Target: a defect formation energy of 2.93 eV, within 0.20 eV. Candidates: 10 point defects in crystals that contain tungsten. Each is calculated in turn with r2SCAN+D3(BJ), using the unnamed code.

From earlier calculations, the candidates have the following outward shifts of the neighbours:

| candidate | crystal structure | defect | mean outward shift of neighbours (Å) |
|---|---|---|---|
| NbW2MoS8 | Pmm2 | W vacancy (site 2 of 2), cell of 23 atoms | 0.045 |
| NbWMo2S8 | Cm | S vacancy (site 6 of 8), cell of 23 atoms | −0.018 |
| W2MoSeS5 | – | S vacancy (site 3 of 5), sheet, cell of 26 atoms | −0.017 |
| W2Te3Se | Pm | Se vacancy (site 1 of 2), cell of 23 atoms | −0.049 |
| W2Mo2TeS7 | P3m1 | Mo vacancy (site 1 of 2), cell of 35 atoms | 0.024 |
| W3MoS8 | P-6m2 | S vacancy (site 2 of 4), cell of 47 atoms | −0.046 |
| W4Se5S3 | Cm | S-on-W antisite (site 4 of 4), cell of 24 atoms | 0.039 |
| Ta2WMoS8 | Cm | Ta vacancy (site 1 of 2), cell of 23 atoms | 0.096 |
| NbWTe4 | – | Te vacancy (next to 1 Nb and 2 W), sheet, cell of 35 atoms | −0.300 |
| Nb2W2Se3S5 | P3m1 | S-on-Se antisite (site 2 of 3), cell of 48 atoms | −0.075 |

The choice uses a trend from earlier results for point defects in crystals that contain tungsten: where the outward shift of the neighbours is larger, the defect formation energy is mostly higher. The search starts with the S-on-W antisite in W4Se5S3, which gives 5.35 eV. Since the value is too high, the next candidate has a smaller outward shift of the neighbours: the Se vacancy in W2Te3Se, with −0.049 Å. Result: 3.72 eV. A straight line through the last two results puts the target at an outward shift of the neighbours of about −0.092 Å. Of those left, the S-on-Se antisite in Nb2W2Se3S5 (−0.075 Å) is nearest and gives −0.60 eV. After three runs, the search ends without a match. The results so far and the rule that guided the search put the wanted outward shift of the neighbours between −0.075 Å and −0.049 Å, but no untried candidate falls in that range. The closest result was that of the Se vacancy in W2Te3Se, at 3.72 eV.